Matching a wanted ionisation energy among films with (001) faces

Among 11 films with (001) faces, we seek one whose ionisation energy is 6.05 eV, within 0.20 eV. Calculations with HSE06@PBE in GPAW check the candidates one at a time. The structures themselves were not relaxed here. That was done before, with PBEsol.

Past calculations have worked out the band gap for each of these crystals. The table below collects them.

| candidate | crystal structure | film | band gap (eV) |
|---|---|---|---|
| NaSb(001) | P2_1/c | 11.0 Å | 1.3 |
| CsI(001) | rock salt | 15.3 Å | 4.9 |
| BiPO4(001) | Cmcm | 10.8 Å | 5.4 |
| Li2HIO(001) | Pnma | 6.5 Å | 4.9 |
| BaZrS3(001) | Pnma | 10.4 Å | 2.1 |
| TeO2(001) | P4_32_12 | 5.6 Å | 2.1 |
| BaSiN2(001) | Cmce | 7.6 Å | 2.8 |
| Ta3N5(001) | – | 10 Å, Ta at the surface | 2.4 |
| BeO(001) | P4_2/mnm | 12.1 Å | 7.1 |
| CsSrBr3(001) | Pnma | 8.1 Å | 5.3 |
| Rb2CaH4(001) | I4/mmm | 7.3 Å | 4.0 |

For films with (001) faces, earlier results point one way. When the band gap is larger, the ionisation energy is mostly higher too. That helps decide which candidate to try.

NaSb(001) comes first. It gives 3.80 eV.

To bring the value up, we need a larger band gap. Rb2CaH4(001) has 4.0 eV and gives 4.71 eV.

Too low. BiPO4(001) has a larger band gap, namely 5.4 eV, so it comes next. It gives 8.36 eV.

Too high. CsI(001) has a smaller band gap, namely 4.9 eV, so it comes next. It gives 6.13 eV.

This crystal is the one that was sought, and the search stops.